We have 10 crystals that contain caesium, and we want the one whose transverse speed of sound comes to 1.25 km/s, give or take 0.03 km/s. Each candidate gets its own PBE calculation in GPAW.

The table below lists the mean nearest-neighbour distance for each candidate, taken from earlier calculations.

```json
[
  {"candidate": "CsPbBr3", "structure": "cubic perovskite", "mean nearest-neighbour distance (Å)": 3.2516},
  {"candidate": "Cs2SnCl6", "structure": "Fm-3m", "mean nearest-neighbour distance (Å)": 2.7679},
  {"candidate": "Cs2NaYF6", "structure": "Fm-3m", "mean nearest-neighbour distance (Å)": 2.4206},
  {"candidate": "CsInI2", "structure": "P-3m1", "mean nearest-neighbour distance (Å)": 3.6581},
  {"candidate": "CsKSnCl6", "structure": "F-43m", "mean nearest-neighbour distance (Å)": 2.7454},
  {"candidate": "Cs2Rb2Se3S3", "structure": "Cm", "mean nearest-neighbour distance (Å)": 2.7391},
  {"candidate": "Cs2SnI6", "structure": "Fm-3m", "mean nearest-neighbour distance (Å)": 3.2098},
  {"candidate": "CsNaF2", "structure": "R-3m", "mean nearest-neighbour distance (Å)": 2.6308},
  {"candidate": "CsPbF3", "structure": "cubic perovskite", "mean nearest-neighbour distance (Å)": 2.6505},
  {"candidate": "CsSnI2Cl", "structure": "Pmmm", "mean nearest-neighbour distance (Å)": 3.2322}
]
```

Earlier results give a useful rule for crystals that contain caesium: where the mean nearest-neighbour distance is larger, the transverse speed of sound is mostly lower. We let this guide the choice. First up is Cs2SnCl6, with a transverse speed of sound of 1.18 km/s. This is below the target. The next crystal is CsPbF3, whose mean nearest-neighbour distance of 2.6505 Å is smaller. It gives 1.67 km/s. A straight line through the last two results puts the target at a mean nearest-neighbour distance of about 2.7511 Å. Of the crystals left, CsKSnCl6 comes closest with 2.7454 Å, and it gives 1.19 km/s. If we draw a straight line through the last two points, the target sits near a mean nearest-neighbour distance of 2.7335 Å. The nearest remaining candidate is Cs2Rb2Se3S3, at 2.7391 Å, which gives 1.27 km/s. That matches the target of 1.25 km/s, and we can stop after four runs.